At which pressure does the lattice parameter a of LaC2 (I4/mmm) come to 3.918 Å, within 0.006 Å? Calculations with SevenNet-0 in SevenNet give the answer. Calculations are available only at the following settings: 0, 2, 4, 6 and 8 GPa.

The search begins with a run at 0 GPa. The result is 3.952 Å.

Given that the value is too high and that pressure usually shortens the lattice parameters, the appropriate next setting is 2 GPa. It yields 3.918 Å. With this result the target of 3.918 Å is met, and the search ends.